### Tuning the lattice parameter b of Y2Sc2AlN5 (Cm) through the share of Sc replaced by Pb

To find the share of Sc replaced by Pb at which Y2Sc2AlN5 (Cm) attains a lattice parameter b of 3.24 Å, within 0.01 Å, we performed a series of PBE calculations with VASP 6.6.1. Since runs are possible only at 0, 10, 16.67 and 25 %, the answer is restricted to these values.

We began at 16.67 %, where the calculation yields 3.30 Å. As this exceeds the target and the direction of the dependence was not yet known, we made a second run at 10 % and obtained 3.27 Å. A straight line through the last two results reaches the target at about 3.3 %. The nearest available setting is 0 %, which gives 3.24 Å. The result is thus within the tolerance, and the search concluded after three runs in total.